Which biaxial strain in the (001) plane gives PbTe (rock salt) an in-plane stress of 1.609 GPa within 0.400 GPa? Runs with PBEsol+SOC in VASP 6.6.1 answer this. Only the settings -3, -1.5, +1.5 and +3 % are available for runs.

First run at −3 % gives −4.604 GPa. Current value: too low. Because more stretching needs more tensile stress, the search moves to +1.5 % and obtains 1.647 GPa. That matches 1.609 GPa within tolerance, and the search stops here, after two runs.